This section determines, by PBEsol calculations in SIESTA, the strain along [010] under uniaxial stress that brings the volume per atom of ZrHfO4 (Pmmn) to 11.123 Å³ with a tolerance of 0.006 Å³. Calculations can be run only at the following settings: 0, +1, +2 and +3 %.

A first calculation at 0 % returns 11.010 Å³. The value so far is too low. Since stretching a crystal usually gives it more volume, the next setting lies on the side this indicates, and +2 % gives 11.080 Å³.

A straight line through the last two runs reaches the target at about +3.2 %. The nearest available setting is +3 %, which gives 11.122 Å³. The result is within tolerance, which concludes the search.